We determine the pressure at which the maximum zone-centre phonon frequency without LO shift of MgAl2O4 (spinel) reaches 756.3 cm⁻¹ to within 1.0 cm⁻¹, using PBEsol calculations performed with VASP 6.6.1. In the present work, only the settings 0, 1.5, 3 and 4.5 GPa were accessible to calculation.

The search starts at 3 GPa and returns 759.1 cm⁻¹. Because the value is too high and one run alone does not reveal which way to proceed, a second calculation at 0 GPa is carried out. It returns 746.6 cm⁻¹. As the target falls between the values at 0 GPa and 3 GPa, the next calculation is performed at 1.5 GPa, returning 752.6 cm⁻¹. With the target of 756.3 cm⁻¹ falling between the results for 1.5 GPa and 3 GPa, and no further setting available between them, the search ends without a result inside the tolerance. The nearest value, 759.1 cm⁻¹, is obtained for 3 GPa. By linear interpolation, the target would correspond to approximately 2.4 GPa.